This section seeks the biaxial strain in the (111) plane that brings the band gap of SrH2 (fluorite) to 1.187 eV within 0.006 eV, using a series of rSCAN calculations in GPAW 26.7.0. The set of settings at which calculations were possible is limited to -2.4, -1.2, 0, +1.2 and +2.4 %.

The search begins at +2.4 %, where the value obtained is 1.225 eV. A value that is too high at an extreme setting leaves only one direction open. Accordingly, +1.2 % was examined next, and it gave 1.198 eV. Although the previous step brought the value closer to the target, it did not go far enough. The next run is made further on, at -1.2 %, and yields 1.142 eV. Between -1.2 % and +1.2 % the value passes through the target. A calculation at 0 %, inside this range, gives 1.170 eV. No available setting meets the target. The target of 1.187 eV lies between the results for the neighbouring settings 0 % and +1.2 %, yet neither result falls within the tolerance. The closer of the two is +1.2 %, with 1.198 eV. Linear interpolation between them reaches the target at approximately +0.7 %.